## The ionisation energy of films that contain antimony: a search for a given value

Which of 11 films that contain antimony has an ionisation energy of 5.308 eV, within 0.030 eV, is examined here with PBE in VASP 6.6.1, the ionisation energy being calculated for one candidate at a time. The following table lists the candidates together with their band gap, taken from earlier calculations.

| candidate | crystal structure | film | band gap (eV) |
|---|---|---|---|
| AlIn2SbP2(010) | Imm2 | 4.3 Å | 0.9 |
| GaInSb2(11-20) | R3m | 9.1 Å | 0.6 |
| Ga5Sb2As2P(100) | Imm2 | 6.3 Å | 0.3 |
| AlGa3Sb2As2(11-20) | P3m1 | 4.2 Å | 1.6 |
| GaIn4Sb5(010) | Cm | 9.3 Å | 0.7 |
| BaHfBiSb(11-20) | R3m | 4.4 Å | 0.8 |
| Al3GaSb3As(11-20) | R3m | 4.3 Å | 1.5 |
| Ga3Sb2As(11-20) | P3m1 | 4.3 Å | 1.1 |
| Ga2SbP(11-20) | R3m | 8.3 Å | 0.9 |
| AlGa2SbAs2(100) | Imm2 | 4.2 Å | 1.0 |
| B2SbAs(11-20) | P3m1 | 7.1 Å | 0.8 |

Among films that contain antimony, a larger band gap has been found in earlier results to go mostly with a higher ionisation energy, and the selection was guided accordingly.

1. For BaHfBiSb(11-20), the first crystal calculated, the ionisation energy comes out as 3.983 eV.
2. To raise the result, a crystal with a larger band gap is selected: Al3GaSb3As(11-20) (1.5 eV). Its calculation yields 5.157 eV.
3. A linear estimate from the two most recent results suggests a band gap of roughly 1.6 eV. The closest candidate left is AlGa3Sb2As2(11-20), at 1.6 eV, which yields 5.294 eV.

The target of 5.308 eV is reached within the tolerance, and the search was completed after three runs with this crystal.